**Picking out one of the crystals of space group Pnma that contain oxygen by its minimum direct gap**

The goal is a minimum direct gap of 3.753 eV, with a tolerance of 0.200 eV, among 14 crystals of space group Pnma that contain oxygen. We work through them one by one with HSE06@PBE calculations in GPAW. Before these calculations, the crystal structures had already been relaxed with PBE. We start with the mean atomic mass, which is known for all of them.

\begin{tabular}{lr}
\hline
candidate & mean atomic mass (u) \\
\hline
Al2SiO5 & 20.3 \\
In2O3 & 55.5 \\
ZnSO4 & 26.9 \\
MgSiO3 & 20.1 \\
TaAsO5 & 48.0 \\
LaYO3 & 55.2 \\
Li3AsO4 & 20.0 \\
SrSnO3 & 50.9 \\
In2SiO5 & 42.2 \\
Li3NO4 & 12.4 \\
CaSeO3 & 33.4 \\
LaInO3 & 60.3 \\
Li3PO4 & 14.5 \\
Ba2WO5 & 67.3 \\
\hline
\end{tabular}

We can lean on what is known for crystals of space group Pnma that contain oxygen. There, those with a higher mean atomic mass have mostly shown a smaller minimum direct gap, and this guides the choice.

We start with Li3AsO4, and its minimum direct gap comes out at 6.032 eV.

We're over the target, so the next candidate should have a higher mean atomic mass. In2SiO5 has 42.2 u, and it comes out at 3.784 eV.

That is within the tolerance, so this crystal is the one we were looking for, found after two runs.